The question is which of 12 crystals of space group Pm reaches a minimum direct gap of 1.092 eV, give or take 0.100 eV. Each candidate gets its own HSE06@PBE calculation in GPAW. The geometries come from an earlier relaxation with PBEsol. What we do know up front is the mean atomic mass of every candidate:

| candidate | mean atomic mass (u) |
|---|---|
| Be3CdO4 | 25.4 |
| Y2GaBN4 | 39.3 |
| ZrSi5N8 | 24.6 |
| Al7InN8 | 26.0 |
| Al3Ga3In2N8 | 39.5 |
| Cd4TeSeS2 | 90.0 |
| MgCd2HgTe4 | 120.0 |
| Al4Ga4SbAs7 | 64.6 |
| Ta3Al3N8 | 52.6 |
| Cs2PNO6 | 40.7 |
| ZnCd3S4 | 66.4 |
| YAlGa2P4 | 47.4 |

Earlier results for crystals of space group Pm show that those with a higher mean atomic mass mostly have a smaller minimum direct gap. We can use that to guide the choice.

The first candidate is ZnCd3S4, which gives 2.191 eV.

The value being too high, the search turns to Cd4TeSeS2, which has a higher mean atomic mass (90.0 u). Its calculated value is 1.065 eV.

That's on target: Cd4TeSeS2 gives 1.065 eV, and it took two runs in total.